The question is which of 10 crystals of space group Cm has a band gap of 0.450 eV, within 0.050 eV. The band gap is calculated with PBEsol in Quantum ESPRESSO 7.5, one candidate at a time.

The mean atomic mass of each candidate is already known and is listed below.

| candidate | mean atomic mass (u) |
|---|---|
| AlGa3InAsP4 | 55 |
| Sc4AlGa3In2N10 | 39 |
| AlGa3In2Sb6 | 100 |
| Sc4InBN6 | 32 |
| CdSnPbTeSe2 | 121 |
| AlIn2B2P5 | 43 |
| Zr2Hf4CN5 | 82 |
| Ti3Ta2CN4 | 57 |
| ZrTiN2O | 37 |
| Al2GaIn3Sb3As3 | 88 |

For crystals of space group Cm, earlier results show that a higher mean atomic mass mostly goes with a smaller band gap, and this guides the choice.

The calculation for Sc4AlGa3In2N10, taken first, yields 0.929 eV.

Too high. Moving to a higher mean atomic mass, the next candidate is Ti3Ta2CN4 (57 u), which gives 0.000 eV.

Drawn through the last two results, a straight line meets the target at a mean atomic mass of about 48 u. Nearest among those left is AlIn2B2P5, at 43 u. It yields 0.184 eV.

No untried candidate has a mean atomic mass between 39 u and 43 u, the interval indicated by the results and by the rule guiding the search. The search therefore stops, with the 0.184 eV of AlIn2B2P5 as the nearest result.